Which of 12 crystals of three elements has a mean nearest-neighbour distance of 2.1873 Å, within 0.0300 Å? The mean nearest-neighbour distance is calculated with PET-OMat-S in UPET, one candidate at a time.

The mean atomic mass is already known for each candidate and is listed below.

| candidate | structure | mean atomic mass (u) |
|---|---|---|
| TaSbO5 | Pmc2_1 | 55 |
| FeCuB8 | C2/m | 21 |
| CsW2O6 | Fd-3m | 66 |
| ZrSiO4 | Cmmm | 31 |
| MnSnS2 | C2/m | 59 |
| Si5GeC4 | Cm | 26 |
| ZrVN2 | P-6m2 | 43 |
| NbMoN | P4/nmm | 68 |
| YAgO2 | P6_3/mmc | 57 |
| CaLaAl8 | Cmmm | 39 |
| CuAuBr2 | P3m1 | 105 |
| TaNbC | P2_1/m | 95 |

For crystals of three elements, previous results indicate that the mean nearest-neighbour distance is mostly larger where the mean atomic mass is higher. Candidates are chosen accordingly.

Starting with FeCuB8, the result is 1.7706 Å. Since the result is too low, TaSbO5 is chosen next for its higher mean atomic mass of 55 u. The result is 1.9525 Å. A linear estimate places the target at a mean atomic mass of about 99 u. Among the remaining candidates, TaNbC is nearest with 95 u, and its result is 2.1927 Å. This crystal is the one sought, and the search ends here.